### Picking one of the crystals of four elements by its longitudinal speed of sound

Our question: which of 8 crystals of four elements has a longitudinal speed of sound of 5.308 km/s, within 0.040 km/s? We calculate the longitudinal speed of sound for one candidate at a time, with HSEsol in the unnamed plane-wave code. Below is the known mean atomic mass of each candidate.

```
candidate   structure  mean atomic mass (u)
HfZn3AlGa2       C2/m                  77.3
LiAl2AgTe4        I-4                  84.9
Ga2Cu2SeS3         C2                  55.2
Ga2Cu2Se3S         C2                  66.9
GaCuSeS            Cc                  61.1
MgZnGe2As4        I-4                  66.8
LiAl2AgSe4        I-4                  60.6
LiAl2AgS4         I-4                  37.1
```

We can use a trend seen in crystals of four elements. Those with a higher mean atomic mass mostly have a lower longitudinal speed of sound.

1. Candidate one is LiAl2AgTe4, with a result of 3.596 km/s.
2. With the result below the target, the search moved to Ga2Cu2SeS3, whose mean atomic mass is lower at 55.2 u, and obtained 5.288 km/s.

We have found the crystal we were looking for. The search is over.